### The maximum zone-centre phonon frequency without LO shift across crystals that contain phosphorus and the search for a target value

We ask which of 15 crystals that contain phosphorus has a maximum zone-centre phonon frequency without LO shift of 581.6 cm⁻¹, within 20.0 cm⁻¹, and calculate the maximum zone-centre phonon frequency without LO shift one candidate at a time with PBE in SIESTA 5.4.2.

Earlier calculations give the bulk modulus of each candidate, as the table lists.

| candidate | bulk modulus (GPa) |
|---|---|
| AlGaSbP (R3m) | 60.19 |
| AlIn2AsP2 (I-4m2) | 63.38 |
| GaP (wurtzite) | 74.80 |
| Mg3P2 (P-3m1) | 59.99 |
| Ga2AsP (P-4m2) | 70.04 |
| AlGa2AsP2 (P3m1) | 70.86 |
| B2PN (R3m) | 206.78 |
| Al6P5N (P31m) | 89.96 |
| AlGaPN (P3m1) | 97.38 |
| NaHgP (P6_3mc) | 35.97 |
| La2PN (P4/mmm) | 81.33 |
| In2AsP (P-4m2) | 51.14 |
| CaMn2AsP (P3m1) | 60.41 |
| NbP (I4_1md) | 187.75 |
| Co2P (antifluorite) | 228.35 |

Earlier work on crystals that contain phosphorus shows the maximum zone-centre phonon frequency without LO shift mostly rising together with the bulk modulus, so candidates with a higher bulk modulus are expected to have a higher maximum zone-centre phonon frequency without LO shift.

1. The search starts with AlGaSbP and yields 365.6 cm⁻¹.
2. Since the value lies below the target, we choose a higher bulk modulus and calculate AlGaPN (97.38 GPa), which gives 643.7 cm⁻¹.
3. From a linear estimate, the target lies at a bulk modulus of about 89.08 GPa. Among the candidates left, Al6P5N is closest with 89.96 GPa, giving 577.2 cm⁻¹.

That matches the target of 581.6 cm⁻¹, and the search stops after three runs.